### A search among crystals of three elements for a chosen formation energy

Which of 12 crystals of three elements has a formation energy of −0.7595 eV/atom, within 0.1000 eV/atom? We calculate the formation energy with r2SCAN in VASP 6.6.1, one candidate at a time. The table gives the known mean atomic mass of every candidate.

```
candidate	mean atomic mass (u)
K2PdF4 (P4/mmm)	37.2
Li12BiSb3 (Pm-3m)	41.1
Cs7KF8 (Fm-3m)	70.1
BaMo3Se3 (P6_3/m)	94.6
AlBSb2 (R3m)	70.3
GaInS2 (I222)	62.2
CaZn2O3 (I4/mmm)	36.5
Al2PO5 (P-1)	20.6
Cd2SeS (P6_3mc)	84.0
La2Zn6Sn3 (P-62m)	93.3
AlGa2Sb3 (Cc)	88.6
Pb2SbBr (P3m1)	154.0
```

For crystals of three elements, earlier results suggest that the formation energy is mostly higher where the mean atomic mass is higher. We use this as a guide.

1. The search begins with AlBSb2, for which the formation energy is 0.2488 eV/atom.
2. Because the last result is too high, the next choice is CaZn2O3, a crystal with a lower mean atomic mass (36.5 u). It gives −2.0467 eV/atom.
3. A linear estimate from the last two results places the target near a mean atomic mass of 55.5 u. The nearest remaining candidate is GaInS2 (62.2 u), which yields −0.5542 eV/atom.
4. This is too high, so we move to a crystal with a lower mean atomic mass: Li12BiSb3, with 41.1 u. It gives −0.7255 eV/atom.

With this result inside the tolerance, the search stops here, after four runs.